Here's a search for the biaxial strain in the (11-20) plane at which NbTe (NiAs type) has a Fermi velocity of 3.758 ×10⁵ m/s (tolerance 0.030 ×10⁵ m/s). All runs are PBEsol, done in VASP 6.6.1. We can only run at -1, 0, +1 and +2 %, which means the closest match among those is the best we can report.

At 0 %, the first calculation comes out at 4.009 ×10⁵ m/s. That's too high, and from one run there's no telling which way to go, so the second run is at +1 %. It gives 3.774 ×10⁵ m/s. That sits within the tolerance of the target, so no further runs are needed. Total: two runs.